### Finding the strain along [0001] under uniaxial stress that gives MoSeS (P-3m1) a chosen volume per atom

The volume per atom of MoSeS (P-3m1) is to be brought to 18.34 Å³, within 0.04 Å³, by choosing the strain along [0001] under uniaxial stress. LDA calculations in GPAW 26.7.0 are used. Runs can be made at 0, +1.5, +3 and +4.5 % only.

A first calculation at 0 % yields 18.09 Å³.

The last result was too low. In general, stretching a crystal usually gives it more volume. This led to +1.5 % as the next setting, with a result of 18.34 Å³.

This is close enough to the target. The search took two runs in all.